The task is to find a crystal with a maximum atomic spin moment of 2.94 μB, within 0.10 μB, among 10 crystals of space group Cmce that contain phosphorus. The maximum atomic spin moment of each candidate is computed separately with PBE in VASP 6.6.1.

From earlier calculations, the candidates have the following volume per atom:

```
candidate    volume per atom (Å³)
K2CdCoP2                    23.89
Ba2SrNiP3                   28.09
Ta2Ni3P4                    12.97
Hf2Fe3Si2P2                 13.13
K2InNiP2                    24.22
MnSiP                       12.40
Sr3VP3                      26.67
Rb2MnInP2                   34.56
Ba3MnP3                     30.34
BaV4P4                      17.89
```

The choice is guided by a trend seen in earlier results for crystals of space group Cmce that contain phosphorus: a larger volume per atom mostly comes with a larger maximum atomic spin moment.

1. The first candidate is K2InNiP2. Its maximum atomic spin moment comes out as 0.00 μB.
2. The result is below target, so a larger volume per atom is called for. Ba3MnP3 has 30.34 Å³ and comes out at 3.35 μB.
3. A straight line through the last two results puts the target at a volume per atom of about 29.59 Å³. Of the remaining candidates, Ba2SrNiP3 comes nearest (28.09 Å³). It gives 0.00 μB.

The search for a crystal with 2.94 μB ends without a match. The rule and the results so far place the required volume per atom between 28.09 Å³ and 30.34 Å³. No untried candidate has volume per atom in this range. The closest of the computed values was that of Ba3MnP3, namely 3.35 μB.